Task: among 12 crystals that contain scandium, find one with a minimum direct gap of 0.4 eV ± 0.1 eV. Each candidate is calculated separately with r2SCAN in VASP.

Previous calculations provide the mean nearest-neighbour distance for each candidate, shown in the table.

| candidate | structure | mean nearest-neighbour distance (Å) |
|---|---|---|
| Sc2InN3 | I4/mmm | 2.2370 |
| ScAuF4 | R-3m | 2.1634 |
| Y2Sc2GaN5 | R3m | 2.2836 |
| Lu2ScAlO6 | I4/m | 1.9668 |
| ScAlGa2O6 | P-6m2 | 1.9523 |
| Sc2CdS4 | I-4 | 2.4638 |
| LiScTeS | Pmm2 | 2.5158 |
| ScCuSeS | Pmm2 | 2.3817 |
| ScTaPb2O6 | Fm-3m | 2.1699 |
| ScAl2N3 | P3m1 | 1.9221 |
| ScAl3N4 | P-43m | 1.9330 |
| ScGa2InO6 | R3 | 1.9725 |

Guide for the choice: in earlier results for crystals that contain scandium, the minimum direct gap was mostly smaller where the mean nearest-neighbour distance was larger.

First run: Y2Sc2GaN5, giving 1.6 eV. The value exceeds the target, so the next candidate has a larger mean nearest-neighbour distance. Sc2CdS4, at 2.4638 Å, gives 3.1 eV. Sc2CdS4 gives a result further from the target than its mean nearest-neighbour distance would suggest. The mean nearest-neighbour distance is not all that counts, and the search goes on. Since that is too high, LiScTeS, with a larger mean nearest-neighbour distance of 2.5158 Å, is next. Result: 0.4 eV. This crystal matches the target value 0.4 eV, so the search stops after three runs.